## Adjusting the pressure to obtain a chosen band gap for BaSrTi2O6 (P4/mmm)

The aim of this part is to find the pressure at which the band gap of BaSrTi2O6 (P4/mmm) reaches 1.814 eV, to within 0.006 eV, using PBE calculations in VASP. Only the settings 0, 3, 6 and 12 GPa were available for the runs.

I started with a run at 0 GPa, which gives 1.748 eV. A value below the target was obtained in the first run, which used a setting at one end of the range. The search is therefore continued on the one remaining side, with 3 GPa. The result is 1.782 eV. A linear estimate from the last two runs puts the target near 5.8 GPa, so I chose the nearest available setting, 6 GPa, where the result is 1.812 eV. That is within the tolerance, so this run concluded the search.

The table below lists all of the runs described above, in the order in which they were carried out.

\begin{tabular}{lr}
\hline
pressure (GPa) & band gap (eV) \\
\hline
0 & 1.748 \\
3 & 1.782 \\
6 & 1.812 \\
\hline
\end{tabular}